Suppose we need a crystal with a maximum zone-centre phonon frequency without LO shift of 142 cm⁻¹, within 30 cm⁻¹, from a set of 12 crystals of space group I4/mmm. Calculations with r2SCAN in VASP 6.6.1 are done for one candidate after another.

For each candidate, the mean atomic mass is known in advance, as listed here.

```
candidate,mean atomic mass (u)
Au2Sn,170.88
TaSi2,79.04
Sc3AlN4,27.23
ScCu2,57.35
AlCd2,83.93
SrO2,39.87
YAu2,160.95
YSc4N5,33.88
HfPd2,130.44
Ag2Se,98.24
BaO2,56.44
Al2Mo,49.97
```

Earlier results help here. Among crystals of space group I4/mmm, those whose mean atomic mass is higher mostly have a maximum zone-centre phonon frequency without LO shift that is lower, and this guides the choice.

For BaO2, the first candidate, the result is 911 cm⁻¹.

The value lies above the target, so the next candidate should have a higher mean atomic mass. We choose YAu2 (160.95 u) and obtain 167 cm⁻¹.

This crystal is the one we were looking for, found after two runs.